At which pressure does the band gap of W3MoO12 (P4mm) come to 1.897 eV, within 0.005 eV? Calculations with GLLB-SC in GPAW 26.7.0 answer this. Before these calculations, the structures had been relaxed with another method, PBEsol. You may choose from 0, 4, 8, 12 and 16 GPa, and no other settings are possible.

The search begins at 0 GPa, which gives 1.821 eV. Since the starting setting was an extreme one and its result came out too low, the search can only move in one direction. Trying 8 GPa gives 1.878 eV. Next, a linear estimate from the last two runs gives about 10.7 GPa, so the run is made at 12 GPa. It gives 1.899 eV. That is close enough to 1.897 eV to lie within the tolerance, so the search stops after three runs.